## A crystal with a chosen maximum zone-centre phonon frequency without LO shift, picked from crystals of space group P1

Search over 10 crystals of space group P1 for a maximum zone-centre phonon frequency without LO shift of 929 cm⁻¹, within 20 cm⁻¹. Method: SevenNet-0+D3(BJ). Program: SevenNet. One candidate per run.

Known mean atomic mass for each candidate:

| candidate | mean atomic mass (u) |
|---|---|
| ZnBe2Cd3S6 | 51.1 |
| ZnBe2Cd3Se6 | 74.5 |
| Al3Ga4As7 | 63.2 |
| Mg4Hf2SiSnN8 | 44.6 |
| Bi3As5O12 | 59.7 |
| Cd4Si3GeN8 | 44.9 |
| Mg4Si3GeN8 | 22.9 |
| ZnBe2Cd3O6 | 43.1 |
| Mg4Zr2SiSnN8 | 33.7 |
| Zn4Si3GeN8 | 33.2 |

For crystals of space group P1, earlier results indicate that the maximum zone-centre phonon frequency without LO shift is mostly lower where the mean atomic mass is higher. The search uses this to decide which candidate to try.

1. Cd4Si3GeN8 is calculated first. It gives 900 cm⁻¹.
2. Below the target. A lower mean atomic mass is needed, so ZnBe2Cd3O6 comes next, with 43.1 u. Its result is 776 cm⁻¹.
3. For ZnBe2Cd3O6, the value moved the wrong way. The mean atomic mass is not the only factor. The search goes on. With the result below the target, Zn4Si3GeN8 follows, having a mean atomic mass of 33.2 u, which is lower. Its result is 891 cm⁻¹.
4. Too low. Next is a crystal with a lower mean atomic mass, Mg4Si3GeN8 at 22.9 u. Result: 919 cm⁻¹.

That matches 929 cm⁻¹. Search done after four runs.